We looked for a crystal among 12 crystals of space group Cmmm whose density is 5.07 g/cm³, within 0.30 g/cm³, calculating one candidate at a time using PET-MAD-S 1.6 in UPET. We already know the mean atomic mass for all candidates, as shown below.

| candidate | mean atomic mass (u) |
|---|---|
| TiTa3C4 | 79.8 |
| WMo | 139.9 |
| AlGa | 48.4 |
| Ta2Se5 | 108.1 |
| Tl6SiGeF14 | 72.4 |
| WMoSi2Ge2 | 80.2 |
| Cr2MoO9 | 28.7 |
| TaV | 115.9 |
| Ti4C3 | 32.5 |
| Sc2InF9 | 31.3 |
| ScTl4AgH8 | 69.9 |
| In4Br3Cl | 91.8 |

Within crystals of space group Cmmm, the mean atomic mass and the density have mostly risen together in earlier results: a higher mean atomic mass, a higher density. That helps decide where to look.

Starting with Ti4C3, the calculated density is 4.64 g/cm³. That is too low, so a crystal with a higher mean atomic mass comes next: AlGa, with a mean atomic mass of 48.4 u. It gives 4.87 g/cm³. This crystal is the one we were looking for, so the search stops here.